Among 13 films that contain magnesium, one with a minimum direct gap of 0.880 eV within 0.100 eV is the goal. We compute the minimum direct gap candidate by candidate with PBE in VASP 6.6.1.

The table below collects the mean nearest-neighbour distance of every candidate, taken from earlier calculations.

```
candidate           crystal structure                    film  mean nearest-neighbour distance (Å)
MgWO4(001)                       P2/c                  10.0 Å                               1.8516
MgPbTeSe(11-20)                   R3m                   6.4 Å                               2.7519
MgSiO3(0001)                      R-3                   4.6 Å                               1.8208
MgSnAs2(11-20)                      –  9 Å, As at the surface                               2.5815
MgSiSb2(010)                   Pna2_1                   4.5 Å                               2.5885
MgZn5O6(10-10)                   P31m                   9.9 Å                               1.9492
MgS(001)                    rock salt                  10.4 Å                               2.5638
MgZn2O3(010)                     Imm2                  19.6 Å                               1.9693
Mg2Zn2HgTe5(11-20)                R3m                   9.0 Å                               2.7023
MgZn2HgO4(11-20)                 P3m1                   5.0 Å                               1.9446
MgTa2O6(001)                 P4_2/mnm                  13.9 Å                               1.9374
MgCO3(110)                       Pnma                   7.0 Å                               1.4335
Mg4CdS5(11-20)                    R3m                   8.1 Å                               2.4127
```

Earlier results for films that contain magnesium show that those with a larger mean nearest-neighbour distance mostly have a smaller minimum direct gap, and this guides the choice of the next candidate. First in line is MgZn5O6(10-10), with a calculated minimum direct gap of 1.558 eV. To bring the result down, the next candidate is Mg4CdS5(11-20), whose mean nearest-neighbour distance of 2.4127 Å is larger. It gives 2.690 eV. The result for Mg4CdS5(11-20) moves away from the target, against the rule of thumb, so the mean nearest-neighbour distance is not all that matters. The search goes on. Since the value is too high, the search moves to Mg2Zn2HgTe5(11-20), whose mean nearest-neighbour distance is larger at 2.7023 Å. Its result is 1.552 eV. The value lies above the target, and MgPbTeSe(11-20), with a larger mean nearest-neighbour distance of 2.7519 Å, comes next. The calculation yields 0.788 eV. This crystal is the one the search looks for, so the search ends.